## Volume per atom of PbS (rock salt) as a function of share of Pb replaced by Sn

The aim was to find the share of Pb replaced by Sn for which the volume per atom of PbS (rock salt) equals 27.089 Å³ within 0.100 Å³. All runs used PET-OMat-S in UPET. Calculations are available only at the following settings: 0, 25, 50, 75 and 100 %.

The first run, at 75 %, gives 25.549 Å³. The value falls short of the target. To establish the direction of change, a second calculation was performed at 25 %, yielding 26.559 Å³. The previous change moved the value toward the target without reaching it. Proceeding further, to 0 %, yields 27.041 Å³. The tolerance is thus satisfied, and the search terminates after three runs.